Which of the crystals of two elements has the wanted Sommerfeld coefficient?

This search goes through 12 crystals of two elements, calculating one Sommerfeld coefficient at a time with PBEsol+DMFT in w2dynamics, until one comes within 0.2 mJ/(K²·mol of atoms) of 5.0 mJ/(K²·mol of atoms). Before these calculations, the structures had been relaxed with another method, r2SCAN. The calculations assume a paramagnet at 600 K.

The table below collects the quasiparticle mass enhancement of the candidates, taken from earlier calculations.

| candidate | structure | mass enhancement |
|---|---|---|
| MnB2 | R-3m | 1.52 |
| Ni3Si | Cu3Au type | 1.48 |
| VIr | Cmmm | 1.34 |
| VC | rock salt | 1.18 |
| FeSn2 | I4/mcm | 3.99 |
| CoGe2 | I4/mcm | 1.25 |
| AlMo | Cmmm | 1.12 |
| Mn2P | I4/mcm | 1.88 |
| Pt3Rh | Cmmm | 1.10 |
| Mn2B | I4/mcm | 1.46 |
| TiS2 | I4_1/amd | 1.05 |
| GaRu3 | Cu3Au type | 1.36 |

We can narrow the search with a trend seen in earlier results for crystals of two elements: those with a larger quasiparticle mass enhancement mostly also have a larger Sommerfeld coefficient.

For MnB2, the first candidate, the calculated Sommerfeld coefficient is 1.9 mJ/(K²·mol of atoms). That is too low. Moving to a larger quasiparticle mass enhancement, we take Mn2P, whose quasiparticle mass enhancement is 1.88. Its result is 5.1 mJ/(K²·mol of atoms). The search ends here, as this crystal matches what we were looking for.